## Screening crystals of three elements by Young's modulus

This entry searches 16 crystals of three elements for one with a Young's modulus of 254.30 GPa, allowing 10.00 GPa. I calculate candidates in turn with SevenNet-0, using SevenNet 0.13.0.

The mean nearest-neighbour distance of each candidate is known from earlier calculations and is listed below.

```
candidate  structure  mean nearest-neighbour distance (Å)
Ni4Si3Ge      P2_1/m                               2.3121
Hf3C2N          Immm                               2.2946
FeNi2Cu         P2/m                               2.4531
GaIn2Sb3        P3m1                               2.7876
HfTiO           P2/m                               2.1858
Si2GeO6           Cm                               1.8239
YSc4N5          R-3m                               2.2864
Li2SnTe3          Cm                               2.6915
MgGeN2         I-42d                               1.9423
WMoN2          P-3m1                               2.1923
Sr2Pt3O8        R-3m                               2.1139
Mg3Ni4Si3         Pm                               2.3877
Co2NiRh3         R32                               2.5717
TiCo6Mo       P4/mmm                               2.5283
MgZnSe2           Cm                               2.5162
Si2P2S        Cmc2_1                               2.1903
```

For crystals of three elements, those whose mean nearest-neighbour distance is larger have mostly had a Young's modulus that is lower, according to earlier results. That guides which candidate comes next.

First candidate: WMoN2, with a Young's modulus of 347.84 GPa. Too high, so I pick FeNi2Cu, whose mean nearest-neighbour distance is larger at 2.4531 Å. Its result is 161.13 GPa. The last two results, on a straight line, call for a mean nearest-neighbour distance near 2.3230 Å. Ni4Si3Ge comes closest with 2.3121 Å and gives 99.73 GPa. The result for Ni4Si3Ge goes against the guide, so mean nearest-neighbour distance cannot be the only factor. The search continues from here. Since the value is too low, a smaller mean nearest-neighbour distance is needed. YSc4N5 has 2.2864 Å and gives 257.99 GPa. The search is complete after four runs, since this crystal is the one that was looked for.